PtSn (NiAs type): lattice parameter a as controlled by share of Pt replaced by Ag

Using PET-OMAD-S in UPET 0.3.1, the share of Pt replaced by Ag was adjusted from run to run to bring the lattice parameter a of PtSn (NiAs type) to 4.1697 Å, within 0.0020 Å. The available settings are limited to 0, 6.25, 12.5 and 25 %.

Run 1 is at 6.25 % and gives 4.1322 Å. The result is under the target, but one run alone gives no direction. At 0 %, the value is 4.1208 Å. A straight line through the last two runs reaches the target at about 26.8 %. The nearest available setting is 25 %, which gives 4.1695 Å. The value is accepted, being within the tolerance, and the search ends.